# Locating a target minimum direct gap among crystals of three elements

Among 13 crystals of three elements, one with a minimum direct gap of 5.0 eV to within 0.2 eV is sought. Each candidate in turn is calculated with rev-vdW-DF2 in CP2K 2026.2. Before these calculations, the structures were relaxed with PBEsol.

The search can draw on the mean atomic mass of each candidate, already known and given in the table below.

```
candidate	structure	mean atomic mass (u)
Zr4HfO10	R-3m	47
TiZnO3	R-3	32
ZrHfO4	Pmmn	56
ZnSb2O6	P4_2/mnm	45
Mg2SiO4	spinel	20
ScAlO3	R32	24
Mg2TiO4	spinel	23
CsScCl4	P4_2/nmc	53
AlIn3N4	C2/m	53
HfSnS4	Imma	71
TaNbO5	Pm	51
NaTaO3	R3c	50
Al3GaO6	R3	25
```

For crystals of three elements, previous results indicate that the minimum direct gap is mostly smaller where the mean atomic mass is higher. The search uses this to select candidates. Zr4HfO10 is taken first, with a result of 3.9 eV. The result is too low. The next candidate therefore has a lower mean atomic mass: TiZnO3, at 32 u, which gives 3.1 eV. Contrary to the rule of thumb, the result for TiZnO3 moved away from the target. The mean atomic mass does not settle the matter, so further candidates follow. To raise the value, a crystal with a lower mean atomic mass is needed. Mg2SiO4, with 20 u, gives 5.1 eV. The value matches 5.0 eV within the tolerance, so this is the crystal sought.